Among 9 films with (001) faces, one with an ionisation energy of 6.606 eV, within 0.080 eV, is sought. Candidates are calculated one at a time with r2SCAN in VASP. The crystal structures were relaxed beforehand with PBEsol.

Values of band gap for the candidates, taken from earlier calculations:

| candidate | crystal structure | film | band gap (eV) |
|---|---|---|---|
| SrS(001) | rock salt | 12.0 Å | 2.88 |
| ScN(001) | rock salt | 6.7 Å | 0.50 |
| PbTe(001) | rock salt | 9.6 Å | 1.03 |
| NbGaO4(001) | C2/m | 18.9 Å | 3.73 |
| MgS(001) | rock salt | 12.9 Å | 3.41 |
| Li2CO3(001) | C2/c | 5.6 Å | 5.77 |
| KCl(001) | rock salt | 6.2 Å | 5.79 |
| AlGaInN3(001) | P2_1 | 4.9 Å | 1.68 |
| CaMgO4(001) | P2_1/c | 10.3 Å | 3.68 |

Among films with (001) faces, those with a larger band gap have mostly had a higher ionisation energy in earlier results, and the choice of candidates follows this. CaMgO4(001) comes first and gives 4.803 eV. Too low, hence a larger band gap. KCl(001), at 5.79 eV, gives 6.553 eV. The value falls inside the tolerance, so the search stops with this crystal.